**Finding the pressure that gives WSnSe4 (P2/m) a chosen density**

The aim is to find the pressure giving WSnSe4 (P2/m) a density of 7.266 g/cm³, accurate to 0.020 g/cm³. Each run is an optB88-vdW calculation in SIESTA. The set of possible runs is fixed: 0, 1, 2 and 3 GPa.

We start at 0 GPa, which gives 6.785 g/cm³. The current value is too low. It is known that pressure raises the density, so 1 GPa is the sensible next step. The run at 1 GPa gives 6.975 g/cm³. The linear estimate based on the last two results is about 2.5 GPa, so the next run is at 3 GPa, the nearest available setting. It gives 7.264 g/cm³. This meets the target of 7.266 g/cm³ within the tolerance, so no further runs are needed.